### Locating the strain along [111] under uniaxial stress at which Si (diamond) attains a required band gap

Using VASP with r2SCAN, we determined which strain along [111] under uniaxial stress brings the band gap of Si (diamond) to 0.584 eV, allowing a deviation of 0.020 eV. Runs are available at -3, -2, -1 and 0 % and at no other settings.

The first run, at 0 %, gives 0.782 eV. Since the first run was made at an extreme setting and the value obtained was too high, the remaining settings all lie on one side. Of these, -1 % is the next, and it gives 0.694 eV.

From the last two runs, a linear estimate puts the target at approximately -2.2 %. At -2 %, the closest available setting, the value is 0.583 eV. With 0.583 eV at -2 %, the target of 0.584 eV is reached. The search took three runs.